Step by step: choosing the strain along [110] under uniaxial stress for a wanted density in SiO2 (rutile)

Our goal was a density of 4.13 g/cm³, within 0.01 g/cm³, for SiO2 (rutile). The question was which strain along [110] under uniaxial stress gave this, and we found out by calculation with PBE in GPAW. We restricted ourselves to -1.2, 0, +1.2 and +2.4 %, because no calculations could be carried out at any other setting.

Our first run was at 0 %. It gave 4.09 g/cm³.

At this point the value was too low. We knew that stretching a crystal usually lowers its density, so we chose -1.2 % as the next setting, on the side that this pointed to. It gave 4.13 g/cm³.

This met the target of 4.13 g/cm³ within the tolerance, so we stopped.